**Choice of strain along [111] under uniaxial stress for a target volume per atom in FeNi4CuS8 (F-43m)**

We look for the strain along [111] under uniaxial stress at which FeNi4CuS8 (F-43m) has a volume per atom of 14.450 Å³, within 0.007 Å³. The runs use PET-OMAD-S in UPET. The set of settings for which results can be obtained is limited to -1, 0, +1 and +2 %.

The first run, at +1 %, gives 14.496 Å³. With the value too high, the next setting is chosen on the side indicated by physics: stretching a crystal usually gives it more volume. This gives -1 %, with the result 14.406 Å³. A straight line through the last two runs reaches the target at about 0.0 %. The nearest available setting is 0 %, which gives 14.448 Å³. The deviation from the target 14.450 Å³ is within the tolerance. The search ends here.